Calculations with WC in SIESTA are used to find at which share of Ge replaced by Sn the lattice parameter b of SiGe3O8 (C2/m) equals 5.95 Å, within 0.03 Å. Calculations are available only at 0, 33.3, 66.7 and 100 %.

At 100 %, the first calculation gives 6.26 Å.

At the first setting, which lies at the edge of the range, the value was too high. The search continues on the only side left, with 66.7 %, and the result is 6.11 Å.

By a linear estimate from the last two runs, the target lies at about 31 %. The closest setting that can be used is 33.3 %, and it gives 5.94 Å.

This meets the target of 5.95 Å within the tolerance, which ends the search.